# Tuning the density of states near the Fermi level of CuO (P4_2/mmc) by share of O replaced by N

At what share of O replaced by N is the density of states near the Fermi level of CuO (P4_2/mmc) equal to 0.493 states/eV per atom, within 0.010 states/eV per atom? PBE calculations in VASP 6.6.1 give the answer. The search is limited to 0, 6.25, 12.5 and 25 %, as runs at other settings are not possible.

The search starts at 25 %, with a result of 0.459 states/eV per atom.

Starting at the extreme setting left a value that is too low. Every remaining setting lies on one side. The next run uses 12.5 % and gives 0.519 states/eV per atom. No available setting reaches 0.493 states/eV per atom within the tolerance. The results for 12.5 % and 25 %, which are neighbours, enclose it. Of these, 12.5 % is closer, giving 0.519 states/eV per atom. Drawing a straight line between them, the target is met near 17.9 %.